### Which of the crystals of space group P2_1/m has the wanted mean nearest-neighbour distance

Sought is a crystal among 12 crystals of space group P2_1/m whose mean nearest-neighbour distance lies within 0.02 Å of 1.82 Å. Calculations use SevenNet-l3i5 in SevenNet 0.13.0, one candidate after another.

For all candidates, the mean atomic mass is given below:

```
candidate  mean atomic mass (u)
GeSn2N4                   52.30
HfNbCN                    74.35
TaVO5                     44.56
Ca2FeSbO6                 35.38
YSc2N3                    36.81
Ge2SnN4                   45.71
ZrHfCN                    73.93
BaCSNCl                   46.17
ZrSiO4                    30.55
SiGeSnN4                  39.35
BaTeCNCl                  65.28
Pb4TeSe2S                143.30
```

Since earlier results for crystals of space group P2_1/m mostly pair a higher mean atomic mass with a larger mean nearest-neighbour distance, this trend directs the search.

First comes Ge2SnN4. Its mean nearest-neighbour distance is 1.88 Å.

That is too high, so a crystal with a lower mean atomic mass comes next: SiGeSnN4, with a mean atomic mass of 39.35 u. It gives 1.82 Å.

This is the crystal that was looked for, so the search ends here.